We have 9 crystals of four elements and want one with a band gap of 2.4 eV, give or take 0.2 eV. The band gap is obtained from TPSS calculations in VASP, for one candidate after another. As a guide, the following table lists the mean atomic mass of each candidate, which is known beforehand.

\begin{tabular}{lrr}
\hline
candidate & structure & mean atomic mass (u) \\
\hline
Sc2AlGaO6 & R3 & 28.3 \\
TaWCN & P-6m2 & 97.7 \\
BaPbAsBr & Pmm2 & 124.8 \\
Sr3Zr2SnO9 & P4/mmm & 47.2 \\
Sr2HfGeO6 & Fm-3m & 52.2 \\
HfTiGe2O6 & Fm-3m & 46.8 \\
Ba2AlOsSe6 & Fm-3m & 96.6 \\
AlGaSbP & Pmm2 & 62.4 \\
Al2InBAs4 & P3m1 & 59.9 \\
\hline
\end{tabular}

Earlier results for crystals of four elements show that those with a higher mean atomic mass mostly have a smaller band gap. This guides the choice of the next candidate.

Our first choice is Ba2AlOsSe6. Its band gap is 0.0 eV. The value is below the target, so we turn to a crystal with a lower mean atomic mass. For Al2InBAs4, at 59.9 u, the result is 0.0 eV. The result lies below the target. We therefore move to Sc2AlGaO6, with a lower mean atomic mass of 28.3 u, and obtain 4.8 eV. The linear estimate from the last two results places the target near a mean atomic mass of 44.1 u. The closest remaining candidate is HfTiGe2O6, at 46.8 u, which yields 1.8 eV. There is no match, then. According to both the search rule and the results in hand, the crystal we want ought to have a mean atomic mass somewhere between 28.3 u and 46.8 u. None of the untried candidates lies between those values. Of everything computed, HfTiGe2O6 came closest, at 1.8 eV.